A screen of crystals that contain sulfur for a target band gap

Our target is a band gap of 1.709 eV, within 0.070 eV, among 10 crystals that contain sulfur. Candidates are calculated one at a time with PBE in PySCF. The crystal structures had been relaxed with PBEsol before these calculations.

We start from the mean atomic mass, known in advance for all candidates:

| candidate | mean atomic mass (u) |
|---|---|
| Hg4Se3S (P-43m) | 134 |
| Zn5CdS6 (P3m1) | 53 |
| Pb3Te2S (I4/mmm) | 151 |
| GeSnSb4S8 (Cm) | 67 |
| Sn2SeS (P2_1/c) | 87 |
| Pb6Te4SeS (Cmmm) | 155 |
| HgS (zinc blende) | 116 |
| Ga2Ag2Te2SeS (P3m1) | 90 |
| VGaS4 (Cmcm) | 41 |
| K5PS4Cl2 (Amm2) | 35 |

For crystals that contain sulfur, earlier results indicate that the band gap is mostly smaller where the mean atomic mass is higher. We rely on this when choosing candidates.

1. The first candidate is K5PS4Cl2, with a band gap of 2.752 eV.
2. This is too high, so we turn to a crystal with a higher mean atomic mass: Ga2Ag2Te2SeS, whose mean atomic mass is 90 u. It gives 0.000 eV.
3. A linear estimate from the two latest results points to a mean atomic mass around 56 u, and Zn5CdS6 (53 u) is the nearest candidate still left. It gives 1.718 eV.

This is close enough to 1.709 eV to satisfy the tolerance, and we take this crystal as the result.